We sought the share of P replaced by As at which the lattice parameter c of Fe3NiP2 (Pmn2_1) reached 6.74 Å to within 0.01 Å, using PBEsol calculations in VASP. Only the settings 0, 25, 50, 75 and 100 % were accessible to the calculations.

At 100 %, the first result was 6.81 Å. With the first run at one end of the range and its value too high, the remaining settings all lay on one side. We ran 75 % next and obtained 6.74 Å. This was within the tolerance, and the search ended after two runs.